**Search for the pressure at which Pb3Te2Se (P-3m1) reaches a target minimum direct gap**

It is to be determined at which pressure the minimum direct gap of Pb3Te2Se (P-3m1) reaches 0.889 eV, within 0.009 eV. This is answered by calculations with HSE06@PBE in GPAW 26.7.0. Relaxed structures from PBE served as input for the calculations reported here. No setting other than 0, 1, 2 and 3 GPa can be used in a run.

The initial setting is 0 GPa, for which the calculation gives 1.014 eV. The first run was made at the extreme setting of the range, and the value obtained there was too high. Only settings on one side remain, so 1 GPa is run next. It gives 0.953 eV.

A linear estimate places the target at about 2.0 GPa. Since 2 GPa is the nearest setting available, the next run is made there, with a result of 0.893 eV. The search therefore ends, the target of 0.889 eV having been reached within the tolerance after three runs.